Biaxial strain in the (100) plane needed for a chosen mean nearest-neighbour distance in YSc2AlN4 (C2/m)

This search finds the biaxial strain in the (100) plane for which the mean nearest-neighbour distance of YSc2AlN4 (C2/m) equals 2.1842 Å within 0.0010 Å. Calculations: PET-OMat-S, UPET 0.3.1. The available settings are -2, -1, 0, +1 and +2 %. No other settings can be run.

Starting at +2 % yields 2.2095 Å. The value so far is too high. Since stretching a crystal usually moves its atoms apart, the next setting is 0 %. It gives 2.2048 Å. Right direction, but too short. We continue to -1 % and get 2.1961 Å. The linear estimate is about -2.4 %. We use -2 %, the nearest setting, and obtain 2.1839 Å. This is within the tolerance, so the search ends.